The target is a longitudinal speed of sound of 5.94 km/s, with a tolerance of 0.10 km/s. We compute candidates from 11 crystals of space group Imm2 one after the other, using PET-MAD-S 1.6 in UPET. The following table gives the mean nearest-neighbour distance of the candidates, as obtained in earlier calculations.

```json
[
  {"candidate": "Zr4NbC3N2", "mean nearest-neighbour distance (Å)": 2.2830},
  {"candidate": "Si3Ge2Sn", "mean nearest-neighbour distance (Å)": 2.4334},
  {"candidate": "GaIn4As3P2", "mean nearest-neighbour distance (Å)": 2.5534},
  {"candidate": "ZrHf4CN4", "mean nearest-neighbour distance (Å)": 2.2545},
  {"candidate": "Mg4CdSe4S", "mean nearest-neighbour distance (Å)": 2.5354},
  {"candidate": "Hf2Ta2NbC5", "mean nearest-neighbour distance (Å)": 2.2425},
  {"candidate": "InAu2Sb3", "mean nearest-neighbour distance (Å)": 2.7032},
  {"candidate": "Ga2In3P5", "mean nearest-neighbour distance (Å)": 2.4296},
  {"candidate": "Ga5As4P", "mean nearest-neighbour distance (Å)": 2.4197},
  {"candidate": "AlCu2Ag", "mean nearest-neighbour distance (Å)": 2.6187},
  {"candidate": "Ti2Mo2CN", "mean nearest-neighbour distance (Å)": 2.0355}
]
```

Among crystals of space group Imm2, a larger mean nearest-neighbour distance has mostly gone together with a lower longitudinal speed of sound in earlier results, and the search makes use of this.

For GaIn4As3P2, the first candidate, we obtain a longitudinal speed of sound of 4.39 km/s.

This is too low, so we take a crystal with a smaller mean nearest-neighbour distance next: ZrHf4CN4, whose mean nearest-neighbour distance is 2.2545 Å. It gives 5.81 km/s.

A linear estimate from the last two results places the target near a mean nearest-neighbour distance of 2.2271 Å. We take Hf2Ta2NbC5, the closest remaining candidate at 2.2425 Å, and obtain 6.05 km/s.

After three runs, we stop the search. Judging from the results and the rule that guides the search, the wanted crystal has a mean nearest-neighbour distance between 2.2425 Å and 2.2545 Å. No remaining candidate has a mean nearest-neighbour distance in this interval. Of the computed crystals, Hf2Ta2NbC5 comes closest, with 6.05 km/s.